You wanted to know what biaxial strain in the (100) plane brings the volume per atom of K2Hg3Ge2S8 (C2) to 26.28 Å³, give or take 0.03 Å³. I ran r2SCAN calculations in VASP to find out. I should mention that I'm limited to -1, -0.5, 0, +0.5 and +1 %, and runs at any other setting aren't possible.

The first run, at -0.5 %, gave 26.44 Å³.

So far the value had come out too high. As stretching a crystal usually gives it more volume, the sensible next step was -1 %, and that run gave 26.29 Å³.

That falls within the tolerance, so no further runs were needed.